**The density of LiTaO3 (R-3c) as a function of strain along [0001] under uniaxial stress: work so far**

At which strain along [0001] under uniaxial stress does LiTaO3 (R-3c) reach a density of 7.46 g/cm³, within 0.01 g/cm³? We settle this with PBEsol calculations done in the unnamed plane-wave code. The setup allows runs at -2, -1, 0, +1 and +2 % only, and nothing in between.

The first run, at 0 %, gives 7.39 g/cm³.

Our current value was too low. Physics helps here: stretching a crystal usually lowers its density. That fixes the side of the next setting, -2 %, and the run there gave 7.45 g/cm³.

This lies close enough to the target value of 7.46 g/cm³, so no further runs are needed.